In this exercise, the share of O replaced by P is varied until the lattice parameter c of SrSnO3 (Imma) lies within 0.02 Å of 5.77 Å. The lattice parameter c is calculated with PBEsol in the unnamed plane-wave code. The settings that can be run are 0, 2.78, 4.17 and 16.67 %, and nothing in between.

The search begins at 4.17 %, which gives 5.88 Å. This is too high, and a single run does not show which way to go, so a second run is made at 2.78 %. It gives 5.81 Å. Since the last step did not go far enough, we continue to 0 % and get 5.76 Å. This result lies within the tolerance, and the search ends here.